We look among 15 crystals of space group Pm that contain nitrogen for one with a band gap of 2.08 eV, within 0.08 eV. Each candidate is calculated separately with LDA in GPAW. The crystal structures had been relaxed with PBE before these calculations.

For each candidate we already have the mean atomic mass, which is shown here.

```
candidate     mean atomic mass (u)
Si2GeSn3N8                   42.64
Si5GeN8                      23.22
MgPd2PtN3F3                  53.12
Hf3Si3N8                     52.27
Al2Ga3InN6                   38.50
ScAlB2N4                     18.70
GaInB2N4                     32.77
Ga3InN4                      47.50
Al4GaInN6                    31.38
AlGaInBN4                    34.80
GaIn3N4                      58.78
Al2Ga3In3N8                  44.98
AlIn5Sb3N3                   84.03
ZrSi2GeSn2N8                 40.68
Al3Ga2InN6                   34.94
```

In earlier work on crystals of space group Pm that contain nitrogen, crystals with a higher mean atomic mass mostly had a smaller band gap. We rely on this trend, within crystals of space group Pm that contain nitrogen, to pick the next candidate. Starting with GaInB2N4, we find a band gap of 1.81 eV. The result is below target, so Al4GaInN6, with a lower mean atomic mass of 31.38 u, is next. It gives 2.05 eV. This is the crystal that meets the target of 2.08 eV, so the search is complete.